Thickness of a film with (11-20) faces needed to reach a target mean nearest-neighbour distance for AuPt (WC type)

Sought here is the thickness of a film with (11-20) faces that gives AuPt (WC type) a mean nearest-neighbour distance of 2.667 Å within 0.002 Å. The values come from EAM in LAMMPS 22 Jul 2025. Runs are possible only at 5.6, 7, 8.3 and 9.7 Å.

A first calculation at 7 Å returns 2.662 Å. One point cannot show which way raises the value, so a second run is made at 8.3 Å: 2.666 Å. That meets the target of 2.667 Å: 8.3 Å, with 2.666 Å, after two runs.